Which strain along [110] under uniaxial stress gives MnGaCo2 (Heusler) the wanted density

The task was to set the strain along [110] under uniaxial stress so that MnGaCo2 (Heusler) had a density of 8.624 g/cm³, within 0.005 g/cm³. Calculations with PBE in VASP 6.6.1 answered it. The answer had to come from runs at -1.5, -0.75, 0, +0.75 and +1.5 %. Those were the only settings allowed.

At +0.75 %, the first run gave 8.600 g/cm³. We had a value that was too low. The physics was clear: stretching a crystal usually lowers its density. So 0 % came next. Its result was 8.626 g/cm³. This lay within the tolerance of the target, so we stopped. By interpolation, exactly 8.624 g/cm³ corresponded to about +0.058 %.